Which of 10 crystals of four elements has an effective hole mass of 0.51 mₑ, within 0.05 mₑ? To find out, we calculate the effective hole mass with PBEsol in VASP 6.6.1, one candidate at a time.

For each candidate, the minimum direct gap is known from previous calculations. These values are collected here.

\begin{tabular}{lrr}
\hline
candidate & structure & minimum direct gap (eV) \\
\hline
Sc6AlGaN8 & C2 & 0.5 \\
NaLiCrO4 & Cmcm & 2.7 \\
SrZr2PbO6 & I-42m & 3.4 \\
Al2Ga5InN8 & I-4m2 & 1.7 \\
Al2Ga4AsP5 & Cm & 1.3 \\
BaLiTeF & P4/nmm & 2.6 \\
InB2PN2 & P3m1 & 0.3 \\
Al2Ga2Bi2Se9 & Pbam & 0.5 \\
RbLiTa2O6 & R3m & 2.5 \\
ScGa2In3P6 & Cm & 0.9 \\
\hline
\end{tabular}

Our choice was guided by earlier results for crystals of four elements, which show that those with a larger minimum direct gap mostly also have a larger effective hole mass.

We start with ScGa2In3P6. Its effective hole mass is 0.26 mₑ. This is too low, so we next take a crystal with a larger minimum direct gap: Al2Ga4AsP5, whose minimum direct gap is 1.3 eV. It gives 0.29 mₑ. We need to bring the value up, so the next crystal should have a larger minimum direct gap. We pick RbLiTa2O6 (2.5 eV) and get 1.55 mₑ. Drawing a straight line through the last two results, we expect the target near a minimum direct gap of 1.5 eV. The closest remaining candidate is Al2Ga5InN8 (1.7 eV), which yields 0.44 mₑ. In all, four runs were made. Read together with the rule behind the search, their results put the minimum direct gap of the wanted crystal between 1.7 eV and 2.5 eV. No remaining candidate has a minimum direct gap in that range, so the search ends without a result. The closest was Al2Ga5InN8, at 0.44 mₑ.